I searched for the pressure at which the lattice parameter c of CaHfSO2 (P4/mmm) is 4.925 Å, give or take 0.010 Å, using SevenNet-l3i5 in SevenNet. Only 0, 3, 6 and 9 GPa are available as settings for these runs.

I started at 0 GPa, which gave 5.169 Å. With the current value too high, and given that pressure usually shortens the lattice parameters, the sensible next step was 3 GPa. It produced 5.077 Å.

A straight line through the last two runs reaches the target at about 8.0 GPa. The nearest setting available is 9 GPa, which gave 4.927 Å. Since that falls inside the tolerance, no further runs were needed. In total it took three runs.